Of 9 crystals of space group Cmm2, one is sought whose band gap is 1.82 eV, within 0.07 eV. Runs use LDA in FLEUR MaX-R8.1, one candidate after another. The structures had been relaxed beforehand with r2SCAN. The mean atomic mass of each candidate is already known and is listed below.

```
candidate,mean atomic mass (u)
Si2GeSnO8,31.3
TiGeSn2O8,40.5
ZrGeSn2O8,44.1
NbMo,94.4
Zr2Ta5NbSi4,107.7
AlGaIn2As2P2,67.3
Zr2HfTa5Si4,114.8
HfGeSn2O8,51.4
SiGeSn2O8,38.8
```

For crystals of space group Cmm2, earlier results link a higher mean atomic mass with a smaller band gap in most cases. That trend steers the choice of candidate.

First candidate: NbMo. It gives 0.00 eV.

That is too low, so next comes a crystal with a lower mean atomic mass: Si2GeSnO8, at 31.3 u. It gives 2.48 eV.

Joining the last two points with a straight line gives a mean atomic mass near 48.1 u. HfGeSn2O8, with 51.4 u, is nearest among the rest and gives 1.79 eV.

This is the crystal that was looked for, so the search ends here.